We look for the biaxial strain in the (10-10) plane at which Co3NiSi8 (R-3m) has a volume per atom of 12.76 Å³, within 0.03 Å³, using PET-OMat-S in UPET. The set of possible settings is limited to -2, -1, 0, +1 and +2 %.

At 0 %, the first result is 12.87 Å³.

Our value is too high. It is known that stretching a crystal usually gives it more volume. Following that, we try -1 % and obtain 12.75 Å³.

This meets the target of 12.76 Å³ within the tolerance, so no further runs are needed. In total the search took two runs.